I am looking for a crystal among 11 crystals that contain caesium whose volume per atom is 50.934 Å³, within 2.000 Å³. Each candidate is calculated in turn with PBE in ABINIT. Here is the mean atomic mass of each candidate, known beforehand.

```
candidate         structure  mean atomic mass (u)
CsKPdBr4               Pmmm                    85
CsCaF3     cubic perovskite                    46
Cs2Al2SO3              R-3m                    50
CsSrI3     cubic perovskite                   120
CsI               rock salt                   130
Cs2SnH6O6               R-3                    32
Cs2Sc2SO3              R-3m                    54
CsBr              rock salt                   106
Cs2ScInF6             Fm-3m                    54
CsLi6BiO6              R-3m                    34
Cs5Sr2Bi3            I4/mmm                   147
```

The choice is guided by earlier results for crystals that contain caesium. In these, crystals with a higher mean atomic mass mostly also have a larger volume per atom.

The calculation for Cs2Al2SO3, the first candidate, gives 20.945 Å³. That is too low, so the next candidate should have a higher mean atomic mass: CsSrI3, with 120 u. It gives 54.142 Å³. A straight line through the last two results puts the target at a mean atomic mass of about 113 u. Of those left, CsBr comes nearest (106 u). It gives 50.404 Å³. With this, the crystal that meets the target of 50.934 Å³ is found, and the search ends.